Using Quantum ESPRESSO 7.5 with PBE, we search for the biaxial strain in the (11-20) plane at which GaN (wurtzite) has a mean nearest-neighbour distance of 1.9361 Å, to within 0.0020 Å. Runs can be done at -3, -1.5, 0, +1.5 and +3 %, but not at any setting in between or beyond.

The first run, at +1.5 %, gives 1.9756 Å. The value we have is too high, and we know that stretching a crystal usually moves its atoms apart. That points us to 0 %. This run gives 1.9668 Å. Still short of the target in the same direction, we continue to -1.5 %, which gives 1.9507 Å. From a straight line through the two latest results, the target should be reached at about -2.9 %. Running at -3 %, the nearest option, gives 1.9369 Å. This result is close enough, so no further runs are needed.